The aim is to determine the strain along [100] under uniaxial stress for which MgSiO3 (Pnma) attains a band gap of 5.70 eV, within a tolerance of 0.01 eV. The calculations are carried out in CP2K 2026.2 with LDA. Calculations are available only at the following settings: -0.75, 0, +0.75 and +1.5 %.

Starting at 0 %, the value obtained is 5.92 eV. The value is too high, and one run alone does not indicate how the setting should change. A second calculation at -0.75 % yields 6.01 eV. A linear estimate based on the last two results places the target near +1.83 %. The closest setting that can be used is +1.5 %, and it yields 5.71 eV. This is close enough to the target of 5.70 eV to satisfy the tolerance. The search therefore ends, having required three runs.